Which of 15 crystals that contain silicon has a Fermi velocity of 2.9 ×10⁵ m/s, within 0.3 ×10⁵ m/s? The Fermi velocity is calculated with PBEsol in SIESTA 5.4.2, one candidate at a time. Relaxation of the structures had been done with r2SCAN in advance. For every candidate, the mean atomic mass is known in advance:

```json
[
  {"candidate": "ZrMoSiC (R3m)", "mean atomic mass (u)": 56.82},
  {"candidate": "PtSi (wurtzite)", "mean atomic mass (u)": 111.58},
  {"candidate": "Ti2SiGe (Cmmm)", "mean atomic mass (u)": 49.11},
  {"candidate": "TaMoSiC (R3m)", "mean atomic mass (u)": 79.25},
  {"candidate": "TiMoSiC (R3m)", "mean atomic mass (u)": 45.98},
  {"candidate": "HfTiSiC (R3m)", "mean atomic mass (u)": 66.61},
  {"candidate": "V2SiC (R-3m)", "mean atomic mass (u)": 35.49},
  {"candidate": "NbWSi2 (R-3m)", "mean atomic mass (u)": 83.23},
  {"candidate": "Ta2SiGe (Cmmm)", "mean atomic mass (u)": 115.65},
  {"candidate": "HfMoSiC (R3m)", "mean atomic mass (u)": 78.63},
  {"candidate": "NbMoSiC (R3m)", "mean atomic mass (u)": 57.24},
  {"candidate": "NiSi2 (fluorite)", "mean atomic mass (u)": 38.29},
  {"candidate": "Au3Si (Fm-3m)", "mean atomic mass (u)": 154.75},
  {"candidate": "W2SiGe (Cmmm)", "mean atomic mass (u)": 117.10},
  {"candidate": "NbVSi2 (R-3m)", "mean atomic mass (u)": 50.00}
]
```

The choice is guided by earlier results for crystals that contain silicon: those with a higher mean atomic mass mostly have a higher Fermi velocity.

TiMoSiC is the first candidate. Its Fermi velocity is 3.4 ×10⁵ m/s.

Too high. Next comes NiSi2, whose mean atomic mass is lower at 38.29 u, and it gives 6.7 ×10⁵ m/s.

NiSi2 moved the result away from the target. Mean atomic mass is evidently not the only factor, and the search continues. V2SiC follows, as its mean atomic mass of 35.49 u is lower and the last result was too high. The result is 2.8 ×10⁵ m/s.

With the target of 2.9 ×10⁵ m/s met within the tolerance, this crystal is the one that was looked for.